Mean nearest-neighbour distance of K2SrH2Br2 (P4/mmm) as a function of pressure

Problem: find the pressure for which the mean nearest-neighbour distance of K2SrH2Br2 (P4/mmm) equals 2.6993 Å within a tolerance of 0.0100 Å. Calculations use PET-OMat-S+D3(BJ) in UPET. Consider only 0, 2, 4 and 8 GPa, since runs at any other setting are not possible here.

The run at 0 GPa returns 2.8236 Å.

The value so far is too high. Since pressure usually brings the atoms closer together, the next setting is 4 GPa. It gives 2.6941 Å. This lies within the tolerance, and the search ends.